### Screening crystals that contain niobium by formation energy

Calculations with PET-OMat-S in UPET search 13 crystals that contain niobium for a formation energy of -0.5863 eV/atom, within 0.0300 eV/atom, one candidate at a time. Earlier calculations supply the mean nearest-neighbour distance for all candidates, and the table below lists them.

| candidate | structure | mean nearest-neighbour distance (Å) |
|---|---|---|
| TiNbAl3Co3 | P-4m2 | 2.64 |
| TiNbMo2 | Cmmm | 2.72 |
| NbMo3N4 | P4/mmm | 2.16 |
| HfTaNb4N6 | P3m1 | 2.21 |
| Ta3Nb5 | Pmmm | 2.87 |
| TaNb3AsP3 | Cm | 2.55 |
| TaNb3B4 | Pm-3m | 2.31 |
| Sc2NbVGa4Sb4 | C222 | 2.80 |
| Nb2Al3Ir | P6_3/mmc | 2.62 |
| Ta2NbC3 | P-62c | 2.15 |
| NbAlCu2 | P4/mmm | 2.59 |
| Ta2NbC3 | Cmcm | 2.23 |
| LaNbCoAu | Amm2 | 2.66 |

Among crystals that contain niobium, a larger mean nearest-neighbour distance mostly goes with a higher formation energy, as earlier results show. The search uses this to pick candidates.

For the first candidate, NbAlCu2, the calculation gives -0.1353 eV/atom. That is too high, so the next candidate has a smaller mean nearest-neighbour distance: Ta2NbC3 (Cmcm), at 2.23 Å. It gives -0.6039 eV/atom. This meets the target of -0.5863 eV/atom, so this crystal is the one sought.